Goal: the biaxial strain in the (001) plane at which the in-plane stress of CoSe (P4/nmm) reaches −2.04 GPa, within 0.30 GPa. Calculations with LDA in Quantum ESPRESSO 7.5 answer this. Only the settings -2, -1, +1 and +2 % are available for runs.

Run 1 at +2 % gives 2.41 GPa.

The value so far is too high. Since more stretching needs more tensile stress, the next run used −1 %, which gave −2.07 GPa.

That lies within tolerance of the target of −2.04 GPa. The search ends after two runs.